Our search covers 10 films with (110) faces. The target is an electron affinity of 4.38 eV with a tolerance of 0.10 eV. Each step is one calculation with HSE06@PBE in GPAW 26.7.0. The crystal structures were relaxed beforehand with PBEsol, a different method from the one used for these values.

Before we begin, it helps to see what is known. Earlier calculations give the following band gaps for the candidates.

<table>
<tr><th>candidate</th><th>crystal structure</th><th>film</th><th>band gap (eV)</th></tr>
<tr><td>MgSe(110)</td><td>zinc blende</td><td>12.6 Å</td><td>3.7</td></tr>
<tr><td>Mg2As2O7(110)</td><td>C2/m</td><td>15.3 Å</td><td>5.4</td></tr>
<tr><td>AlP(110)</td><td>–</td><td>12 Å, P at the surface</td><td>1.9</td></tr>
<tr><td>CsTlICl(110)</td><td>P4mm</td><td>17.1 Å</td><td>3.3</td></tr>
<tr><td>MgF2(110)</td><td>rutile</td><td>6.5 Å</td><td>8.3</td></tr>
<tr><td>ZnBeO2(110)</td><td>I-42d</td><td>4.5 Å</td><td>4.6</td></tr>
<tr><td>Si2N2O(110)</td><td>Cmc2_1</td><td>9.4 Å</td><td>5.2</td></tr>
<tr><td>InP(110)</td><td>–</td><td>10 Å, P at the surface</td><td>1.7</td></tr>
<tr><td>GaInP2(110)</td><td>I-42d</td><td>6.0 Å</td><td>1.2</td></tr>
<tr><td>Rb4HCl3(110)</td><td>P4/mmm</td><td>6.5 Å</td><td>3.9</td></tr>
</table>

For films with (110) faces, earlier results suggest a pattern. Where the band gap is larger, the electron affinity is mostly smaller. We let this guide the search.

1. We start the search with Rb4HCl3(110) and obtain 0.80 eV.
2. That is too low, so next we pick a crystal with a smaller band gap: GaInP2(110), at 1.2 eV. It gives 4.53 eV.
3. The last two results define a straight line. It reaches the target at a band gap of roughly 1.3 eV, so we take InP(110), with 1.7 eV. The result is 3.88 eV.

The search ends here without a match. Judging by the results so far and the rule that guided the search, the wanted crystal should have a band gap between 1.2 eV and 1.7 eV. None of the untried candidates falls in that range. The closest result came from GaInP2(110), at 4.53 eV.